The density of states near the Fermi level of films that contain barium and the closest match to a target

Which of 12 films that contain barium has a density of states near the Fermi level of 0.37 states/eV per atom, within 0.02 states/eV per atom? The density of states near the Fermi level is calculated with PBE in GPAW 26.7.0, one candidate at a time.

Earlier calculations give the mean nearest-neighbour distance of each candidate:

| candidate | crystal structure | film | mean nearest-neighbour distance (Å) |
|---|---|---|---|
| BaY2Si3(100) | – | 8 Å, Y at the surface | 2.790 |
| BaNiCuAs2(100) | I-4m2 | 6.3 Å | 2.548 |
| BaAl2P2(11-20) | P6_3/mmc | 6.0 Å | 2.508 |
| BaCu(10-10) | P6_3/mmc | 7.8 Å | 2.846 |
| Ba2ScAsC(11-20) | P-6m2 | 6.3 Å | 2.731 |
| BaSr2Si3(100) | – | 8 Å, Sr at the surface | 2.890 |
| BaPd2As2(100) | I4/mmm | 6.8 Å | 2.688 |
| BaZn2Ga2(100) | P4/nmm | 6.8 Å | 2.783 |
| BaSi2(110) | I4_1/amd | 8.3 Å | 2.684 |
| BaSi(001) | Cmcm | 8.3 Å | 2.887 |
| BaGaCu2(11-20) | R-3m | 6.5 Å | 2.678 |
| BaHfCCl(11-20) | R3m | 5.4 Å | 2.355 |

The search is guided by a trend seen in earlier results for films that contain barium: where the mean nearest-neighbour distance is larger, the density of states near the Fermi level is mostly higher as well.

The first candidate is BaSi2(110), with a density of states near the Fermi level of 0.51 states/eV per atom. The value is too high. With a smaller mean nearest-neighbour distance of 2.548 Å, BaNiCuAs2(100) is next and gives 0.84 states/eV per atom. For BaNiCuAs2(100), the result moved the wrong way. The mean nearest-neighbour distance is therefore not the only guide. To lower the result, a crystal with a smaller mean nearest-neighbour distance is taken: BaHfCCl(11-20) (2.355 Å). Its result is 0.37 states/eV per atom. At 0.37 states/eV per atom, BaHfCCl(11-20) reaches the target of 0.37 states/eV per atom, after three runs.